Problem: at which biaxial strain in the (100) plane does the band gap of Sr2Ca2As2O (Cmm2) reach 1.64 eV, within 0.01 eV? We answer this with LAK calculations in VASP. Before these calculations, all structures were relaxed with a different method, r2SCAN. Calculations are available only at the following settings: -2, -1, 0, +1 and +2 %.

We begin at 0 % and obtain 1.76 eV. Because the result is too high and one run gives no direction, we add a run at -2 %, which yields 1.63 eV. With this result inside the tolerance, the search ends after two runs.